This workflow looks for the share of Ca replaced by Hf that brings the lattice parameter a of CaTl (CsCl type) to 3.890 Å, allowing a deviation of 0.002 Å, and answers the question with PBE calculations in the unnamed plane-wave code. The available settings are 0, 3.12, 6.25 and 12.5 %, and runs at any other setting are not possible.

Starting at 6.25 %, the workflow obtains 3.878 Å. This is too low, and a single run does not show which way the setting should move, so a second run follows at 12.5 %. It gives 3.855 Å. Following a straight line through the previous two runs, the target should lie near 3.0 %. The nearest setting that can be used is 3.12 %, and it yields 3.890 Å. The value is close enough to the target, and the workflow ends the search at this point.